Using PBE in GPAW, we look for the share of S replaced by O at which the lattice parameter a of KS (P-62m) equals 8.575 Å to within 0.070 Å. Keep in mind that calculations are available only at 0, 33.3, 66.7, 83.3 and 100 %, so the answer has to be one of these settings.

At 33.3 %, the first calculation yields 8.249 Å. The value is below the target. With only one point we cannot yet tell the direction, so we try 0 %, which gives 8.578 Å. This is within the tolerance, so the search stops here.